Selecting from crystals that contain sulfur by effective electron mass

Goal: among 12 crystals that contain sulfur, find one with an effective electron mass of 0.30 mₑ within 0.01 mₑ. Each candidate is calculated in turn with PBE+D3 using PySCF 2.15.1. Structures used here were relaxed beforehand with PBE+D3(BJ). Earlier calculations give the band gap of each candidate:

```
candidate    structure  band gap (eV)
GaInS2              Pm          0.982
Ga4SeS3           P3m1          1.320
In4Se3S             Cm          0.403
In2SeS           P-3m1          0.525
Se5S4               P1          0.939
GaInS2           P-6m2          0.971
Bi3SbS6            R3m          0.452
HgSnS3             R-3          0.523
In2SeS          P6_3mc          0.532
BiAsS2I2        Pmc2_1          1.351
Bi2SbAsS4I4         Pm          1.273
SnS2         CdI2 type          1.107
```

Among crystals that contain sulfur, earlier results show that a larger band gap mostly goes with a larger effective electron mass, and the choice follows this. With GaInS2 (P-6m2) as the starting point, the result is 0.16 mₑ. That is too low, so a crystal with a larger band gap is next: BiAsS2I2, whose band gap is 1.351 eV. It gives 0.30 mₑ. That matches the target of 0.30 mₑ, so this is the crystal the search was looking for. Total: two runs.